Finding the thickness of a film with (100) faces that gives SrZnO2 (Pnma) a target mean nearest-neighbour distance

Here we search for the thickness of a film with (100) faces that brings the mean nearest-neighbour distance of SrZnO2 (Pnma) to 2.0790 Å within 0.0030 Å, using rigid-ion Morse in LAMMPS 22 Jul 2025. Our choice is restricted to 5.8, 8.7, 11.6 and 14.5 Å, because these are the only settings at which a run can be done.

We begin with 5.8 Å, which gives 2.0230 Å. The first run used a setting at one end of the range, and its value came out too low. That leaves only settings on one side, so the next run uses 11.6 Å, which gives 2.0716 Å. The last step went the right way but not far enough, so we go further, to 14.5 Å. This gives 2.0781 Å. This is close enough to 2.0790 Å, so the search is complete after three runs.